We search 9 crystals of space group Pmmm for a maximum zone-centre phonon frequency without LO shift of 216.45 cm⁻¹, within 10.00 cm⁻¹, calculating one candidate at a time with PET-OMat-S in UPET 0.3.1. From earlier calculations we already have the mean nearest-neighbour distance of each candidate, and we put them in a table.

| candidate | mean nearest-neighbour distance (Å) |
|---|---|
| HfAlB4 | 1.9837 |
| Ti2TaRuSi4 | 2.5275 |
| Al4NiCu2Ir | 2.5515 |
| V2GeSn | 2.6650 |
| Mn2FeNi12Pd | 2.4941 |
| Y3Sc4InN8 | 2.3378 |
| Mn2HgGe | 2.6878 |
| Mn2Ni5Pt | 2.5273 |
| Sc3GaN4 | 2.2136 |

Earlier results for crystals of space group Pmmm show that those with a larger mean nearest-neighbour distance mostly have a lower maximum zone-centre phonon frequency without LO shift. We use that to pick which candidate to try. First up is V2GeSn. It comes out at 321.56 cm⁻¹. That is too high, so we pick a crystal with a larger mean nearest-neighbour distance: Mn2HgGe, at 2.6878 Å, which gives 218.86 cm⁻¹. The calculation for Mn2HgGe gives 218.86 cm⁻¹, and that meets the target.